# Mg2VInO6 (Cc): volume per atom against biaxial strain in the (001) plane

We search for the biaxial strain in the (001) plane that brings the volume per atom of Mg2VInO6 (Cc) to 11.902 Å³. The tolerance is 0.020 Å³. All runs use PET-OMAD-S in UPET. Calculations can be done for 0, +1, +2 and +3 % and for no other setting.

A run at +3 % comes first. It gives 12.214 Å³. So far the result is too high. Since stretching a crystal usually gives it more volume, the next run uses +2 %. The result is 12.120 Å³. The last two runs, joined by a straight line, hit the target near -0.3 %. The closest available setting is 0 %, which gives 11.893 Å³. This result meets the target. The search stops after three runs.